Calculations with PBE in ABINIT 10.8.3 are used to determine the biaxial strain in the (0001) plane at which Mg2TeS (P3m1) has a band gap of 1.70 eV, within 0.02 eV. For the relaxation of the structures, which was done first, PBEsol was used. Calculations are available only at -2, -1, 0, +1 and +2 %, so the question can be answered only for these settings.

A first calculation is made at 0 % and gives 1.64 eV. Because the value falls short of the target and one run gives no direction, the next calculation is made at -1 %, with the result 1.56 eV. A straight line through the last two runs reaches the target at about +0.8 %. The nearest available setting is +1 %, which gives 1.71 eV. Since the target of 1.70 eV is met within the tolerance, the search stops here.